For MgSnO2 (Imma), the question is which biaxial strain in the (001) plane gives a band gap of 1.700 eV within 0.008 eV. It is answered with rev-vdW-DF2 calculations, run in VASP. Calculations can be run only at the settings 0, +1, +2 and +3 %, so the answer has to be taken from among these values.

Starting at 0 %, the calculation gives 1.796 eV.
The search began at the edge of the available settings, where the result came out too high. This leaves one direction open, and the run with +1 % gives 1.746 eV.
A straight line through the last two runs reaches the target at about +1.9 %. The nearest available setting is +2 %, which gives 1.697 eV.
This is within the tolerance of the target, so the search ends after three runs.